To find out at which pressure the volume per atom of PdTe2 (CdI2 type) equals 22.4 Å³ to within 0.1 Å³, a series of r2SCAN calculations was run in GPAW. Only the settings 0, 2, 4 and 8 GPa were available for the runs.

A first run was made at 0 GPa and gave 24.9 Å³.

It is known that pressure lowers the volume per atom. As the current value was too high, this pointed towards 4 GPa, and that run returned 23.4 Å³.

The last two runs give a straight line that meets the target at roughly 6.7 GPa, and the run at the closest available setting, 8 GPa, gives 22.4 Å³.

Since this result lies within the tolerance, the search was complete after three runs.